The aim was to find the pressure at which K2AgWBr6 (Fm-3m) has a volume per atom of 27.82 Å³, to within 0.20 Å³, using PET-MAD-S 1.6 calculations in UPET. Calculations are available only at 0, 1, 2 and 4 GPa, so the answer is limited to these settings.

At 0 GPa, the starting point, the result is 31.05 Å³. So far the result is too high. Because pressure lowers the volume per atom, the search continued with 1 GPa and obtained 30.06 Å³.

By a linear estimate from the last two results the target lies near 3.3 GPa, so the next run was at 4 GPa, the closest available, giving 27.92 Å³. This lies within the tolerance around the target of 27.82 Å³, so the search ends after three runs.